A target effective hole mass among sheets that contain hafnium

The search covers 11 sheets that contain hafnium. The goal is an effective hole mass within 0.01 mₑ of 0.17 mₑ, computed with PBE+D3(BJ) in GPAW 26.7.0 for one candidate after another. From earlier calculations, the candidates have the following minimum direct gaps:

| candidate | form | minimum direct gap (eV) |
|---|---|---|
| Hf4TiS10 | 2 layers | 0.6 |
| ZrHfSe4 | 2 layers | 0.3 |
| ZrHfS4 | single layer | 1.1 |
| ZrHf2TiS8 | 2 layers | 0.6 |
| HfPt2S6 | 2 layers | 1.3 |
| Hf2SnSe3S3 | 2 layers | 0.9 |
| Hf4Se5S3 | single layer | 0.7 |
| HfS3 | 2 layers | 1.1 |
| ZrHfTiS6 | single layer | 1.1 |
| ZrHf2Ti2S10 | single layer | 1.0 |
| HfS2 | 3 layers | 1.9 |

Earlier results for sheets that contain hafnium show that those with a larger minimum direct gap mostly have a larger effective hole mass. This guides the choice. The search starts with ZrHf2TiS8, which yields 0.23 mₑ. The last result is above the target, so ZrHfSe4 follows, whose minimum direct gap of 0.3 eV is smaller. It yields 0.18 mₑ. This is the crystal the search was looking for. It took two runs.